At which biaxial strain in the (010) plane does the mean nearest-neighbour distance of Zn4Cd2SnPbTe8 (Pm) reach 2.7704 Å, within 0.0020 Å? Calculations with PBE in VASP 6.6.1 answer this. Runs are available only at -2.4, -1.2, 0, +1.2 and +2.4 %.

The run at 0 % comes first and gives 2.7511 Å. It is known that stretching a crystal usually moves its atoms apart. The value so far being too low, +1.2 % was chosen next and gave 2.7595 Å. A linear estimate points to roughly +2.8 %, so the next run is at the nearest setting, +2.4 %. It gives 2.7691 Å. The target of 2.7704 Å is met within the tolerance, and the search is complete.